## Ni2Pt (Immm): choosing the thickness of a film with (001) faces to obtain a given density of states near the Fermi level

At what thickness of a film with (001) faces does the density of states near the Fermi level of Ni2Pt (Immm) come to 1.786 states/eV per atom, within a tolerance of 0.010 states/eV per atom? This is settled by calculations at the PBE level in SIESTA. Before these calculations, the structures were relaxed using PBEsol. Calculations are, however, available only at 3.9, 7.7, 11.6 and 15.5 Å, so the answer must be drawn from these settings alone.

At 11.6 Å, the calculation yields 1.625 states/eV per atom. The result lies below the target, but one run cannot indicate the direction to move. A second run at 7.7 Å gives 1.658 states/eV per atom. Continuing in the same direction to 3.9 Å, one obtains 1.786 states/eV per atom. With the target met to within the tolerance, nothing further is required.